## Candidates from crystals that contain iron for a required maximum zone-centre phonon frequency without LO shift

Aim: among 12 crystals that contain iron, find one with a maximum zone-centre phonon frequency without LO shift of 538.7 cm⁻¹ (tolerance 20.0 cm⁻¹). Each candidate is calculated in turn with MACE-MPA-0, using MACE.

Known mean atomic mass for all candidates:

| candidate | structure | mean atomic mass (u) |
|---|---|---|
| Mn6Fe3Si2Ge | P-3m1 | 52 |
| Mn3Fe5 | Cmm2 | 56 |
| Fe2PdPt | C2/m | 103 |
| Fe4Ni | I4/m | 56 |
| Zr2FeCuO6 | R3 | 40 |
| FeCo6Pt7 | P4/mmm | 127 |
| MnFe2Ni | P2/m | 56 |
| FeNi6Pt | P4/mmm | 75 |
| Fe3Cu3Sb2 | P-4m2 | 75 |
| GaFe3O6 | R3 | 33 |
| Cr2Fe2C | P4/mmm | 46 |
| Fe2CoNi | Pmmm | 57 |

Within crystals that contain iron, earlier results suggest that a higher mean atomic mass mostly means a lower maximum zone-centre phonon frequency without LO shift. Candidates picked with that in mind. Run 1: Mn3Fe5, with a maximum zone-centre phonon frequency without LO shift of 241.9 cm⁻¹. Too low, so next a crystal with a lower mean atomic mass: GaFe3O6 (mean atomic mass 33 u), which gives 543.1 cm⁻¹. This is the crystal sought (target 538.7 cm⁻¹). Search stopped after two runs.